The mean nearest-neighbour distance is to be 2.08 Å, within 0.01 Å, for one of 13 crystals of space group Pmm2 that contain nitrogen. Candidates are calculated singly with SevenNet-0, using SevenNet. The candidates are listed below with their mean atomic mass, which is known beforehand.

```
candidate  mean atomic mass (u)
ScAlIn2N4                 44.70
In4PN3                    66.53
VWSiN                     69.22
Zr2TaNbN4                 64.04
In4AsN3                   72.03
Cr2WMoN4                  54.98
Sc7GaN8                   31.03
Ti2TaNbN4                 53.20
AlGaAsN                   46.41
HfTiMo2N4                 59.29
TaCrCN                    64.74
TaNb3N4                   64.46
TaW3N4                    98.56
```

Earlier results suggest that, for crystals of space group Pmm2 that contain nitrogen, a higher mean atomic mass usually comes with a larger mean nearest-neighbour distance, so we choose accordingly. We begin with ScAlIn2N4, which gives 2.19 Å. The result is too high, so a crystal with a lower mean atomic mass comes next: Sc7GaN8, with a mean atomic mass of 31.03 u. It gives 2.08 Å. We have found the crystal matching 2.08 Å, after two runs.